**Reaching a chosen lattice parameter b in In3Cu2Sn (Amm2) by adjusting the pressure**

We determine the pressure at which the lattice parameter b of In3Cu2Sn (Amm2) reaches 3.2219 Å within 0.0040 Å, using r2SCAN calculations in VASP. Within this study, simulations are restricted to 0, 1.5, 3 and 4.5 GPa.

Starting from 0 GPa, the result is 3.2723 Å. At this stage the result is too high. It is known that pressure usually shortens the lattice parameters. The search therefore moves to 3 GPa, which yields 3.2198 Å. Agreement with the target of 3.2219 Å is within the tolerance, which concludes the search after two runs. The interpolated setting for exactly 3.2219 Å is about 2.88 GPa.